**Biaxial strain in the (001) plane as a control on the band gap of BaSrSb4O12 (P2/m)**

Our target is a band gap of 2.91 eV for BaSrSb4O12 (P2/m), within 0.02 eV. We vary the biaxial strain in the (001) plane and calculate each setting with PBE in VASP. Runs are available at -2.25, -1.5, -0.75 and 0 % and at no other setting, so the answer must be one of these.

At 0 %, our first run yields 2.78 eV. Our first choice is the setting at one end of the range, and the result is too low. Only one side is left to search. We continue with -1.5 %, which gives 3.04 eV. The last two runs, joined by a straight line, put the target at about -0.75 %. We take -0.75 % as the nearest setting and find 2.92 eV. This is within the tolerance, so the search stops here.